For 9 crystals of space group P31m that contain carbon, the question is which one reaches a band gap of 2.420 eV within 0.100 eV. One candidate after another is calculated with PBE, using GPAW.

For each candidate, the volume per atom is known from earlier calculations and is given here.

| candidate | volume per atom (Å³) |
|---|---|
| Si2GePb3C6 | 14.665 |
| HfTa2Si9C12 | 11.625 |
| TiSi5C6 | 10.989 |
| Si3Ge2PbC6 | 12.287 |
| Si5GeC6 | 10.841 |
| Si6GeC5 | 12.014 |
| Si5SnC6 | 11.371 |
| Si3GePb2C6 | 13.266 |
| Si5C | 16.614 |

Earlier results for crystals of space group P31m that contain carbon show that those with a larger volume per atom mostly have a smaller band gap, and this guides the choice. The first candidate is TiSi5C6, with a calculated band gap of 1.728 eV. The value is below the target. Moving to a smaller volume per atom, the search turns to Si5GeC6 (10.841 Å³), which gives 2.382 eV. The result matches the target of 2.420 eV within the tolerance, so this is the crystal that was looked for.